## ZrB2 (P6/mmm): the share of Zr replaced by Sc at which a target mean nearest-neighbour distance is reached

This page records a search for the share of Zr replaced by Sc that gives ZrB2 (P6/mmm) a mean nearest-neighbour distance of 2.039 Å, within 0.001 Å. All runs were made with PBEsol in Quantum ESPRESSO. No settings other than 0, 33.3, 66.7 and 100 % are accessible for the runs.

A first run at 66.7 % gives 2.042 Å. This is too high, and with one run it is not yet known which way to go. A second run is made at 0 %, giving 2.057 Å. The value moved away from the target. A run on the other side, at 100 %, gives 2.039 Å. Since the tolerance is satisfied, the search stops at this point, after three runs.